## A screen of crystals that contain ruthenium by formation energy

The goal was to find, among 14 crystals that contain ruthenium, a crystal with a formation energy of -0.8300 eV/atom, give or take 0.1000 eV/atom. Candidates were calculated one by one with r2SCAN in the unnamed plane-wave code. The table gives the mean atomic mass of each candidate, known in advance.

```
candidate  structure  mean atomic mass (u)
CuRu5          P-6m2                    95
VRuSi4        P4/mmm                    44
TaInRu2      Heusler                   124
TaNbRuC        P-6m2                    97
TiRuWC         P-6m2                    86
NiRhRu2         P3m1                    91
CoRuSi4         Pmmn                    45
RhRu         WC type                   102
Pt3Ru3W2       P-6m2                   157
Sr2TiRuO6      Fm-3m                    42
La2RuSbO6      Fm-3m                    60
NiRuSiGe          Pm                    65
Al3NiRu2       P-3m1                    57
LaAl2RuO6        R32                    39
```

Earlier results for crystals that contain ruthenium showed that those with a higher mean atomic mass mostly had a higher formation energy, and this guided the choice.

The first candidate was TaNbRuC, with a formation energy of -0.4562 eV/atom.

The value was too high, pointing to a lower mean atomic mass. The next candidate, TiRuWC with 86 u, gave -0.4034 eV/atom.

The result for TiRuWC moved away from the target, against the rule of thumb, so the mean atomic mass was not all that counted. The search went on. Since the value was above the target, NiRuSiGe was tried next, with a lower mean atomic mass of 65 u. The result was -0.4381 eV/atom.

With the result too high, the next pick was Al3NiRu2, whose mean atomic mass was lower at 57 u. It gave -0.7801 eV/atom.

The match was close enough to -0.8300 eV/atom, and the search among the crystals ended with this one.